### Screening crystals that contain tellurium for a set value of maximum zone-centre phonon frequency without LO shift

This report tracks a search among 13 crystals that contain tellurium for a maximum zone-centre phonon frequency without LO shift of 1268 cm⁻¹ within 20 cm⁻¹, using MACE-MPA-0 in MACE 0.3.16, one candidate per run. Earlier calculations give the following mean nearest-neighbour distance for the candidates:

| candidate | structure | mean nearest-neighbour distance (Å) |
|---|---|---|
| La8Te3SO8 | P4/mmm | 2.601 |
| PbSb2Te4 | I-4m2 | 3.053 |
| Au4TeSe5 | I4/m | 2.751 |
| AlGaPbTe4 | I222 | 2.782 |
| RbYTe2 | P6_3/mmc | 3.262 |
| BeHg2Te3 | P3m1 | 2.665 |
| Zn6TeSe4S | P3m1 | 2.472 |
| MgTe | P6_422 | 2.838 |
| MgZn2Cd2Te5 | C2/m | 2.891 |
| TiTeH2O6 | R-3 | 1.575 |
| In3Te2S | P-3m1 | 2.995 |
| Ca6P2TeC | P4/mmm | 2.870 |
| SrAlGaTe4 | I222 | 2.788 |

Earlier results for crystals that contain tellurium show that those with a larger mean nearest-neighbour distance mostly have a lower maximum zone-centre phonon frequency without LO shift. This guides the choice.

1. Starting with MgTe, we obtain a maximum zone-centre phonon frequency without LO shift of 282 cm⁻¹.
2. The result is below the target, so the next candidate has a smaller mean nearest-neighbour distance. Zn6TeSe4S, at 2.472 Å, gives 289 cm⁻¹.
3. Too low. We move to a smaller mean nearest-neighbour distance and take TiTeH2O6 (1.575 Å), which gives 1255 cm⁻¹.

This crystal is therefore the one looked for. Search complete after three runs.